### Locating the pressure at which SnO2 (rutile) reached the desired mean nearest-neighbour distance

We sought the pressure at which SnO2 (rutile) had a mean nearest-neighbour distance of 2.0169 Å, within 0.0030 Å, and answered the question with PBEsol in Quantum ESPRESSO. Calculations could be performed at 0, 4, 8 and 12 GPa, and at these settings alone.

The value obtained in the first run, at 4 GPa, was 2.0499 Å. The current result was too high. As pressure usually brings the atoms closer together, the setting was moved to 8 GPa, where the value came out at 2.0329 Å. By a linear estimate through the last two points, the target lay at about 11.8 GPa. At 12 GPa, the nearest setting that could be used, the result was 2.0179 Å. This result met the target of 2.0169 Å within the tolerance, which ended the search after three runs.

The runs described above are listed in the table below in the order in which they were carried out.

| pressure (GPa) | mean nearest-neighbour distance (Å) |
|---|---|
| 4 | 2.0499 |
| 8 | 2.0329 |
| 12 | 2.0179 |